**Screening crystals of space group R3 for a target estimated Vickers hardness**

Goal: find one of 9 crystals of space group R3 with an estimated Vickers hardness of 6.0 GPa, within 0.6 GPa. Candidates are calculated one by one with PET-MAD-S 1.6 in UPET.

Earlier calculations give the volume per atom of every candidate. The values are listed below.

```
candidate  volume per atom (Å³)
SiGe                      19.42
Al7As6P                   22.57
InB2P3                    16.02
Ge3Sn3N8                  13.19
GeSn6C5                   17.80
Si3Ge3N8                  10.36
Ga2BN3                     9.35
Ga7As6P                   22.42
Ga7As3P4                  21.29
```

Earlier results for crystals of space group R3 show that those with a larger volume per atom mostly have a lower estimated Vickers hardness. This guides the choice.

The search begins with GeSn6C5, which gives 9.9 GPa. This is too high. So a crystal with a larger volume per atom is next: Ga7As6P, with 22.42 Å³. It gives 6.2 GPa. This crystal is the match. The search took two runs.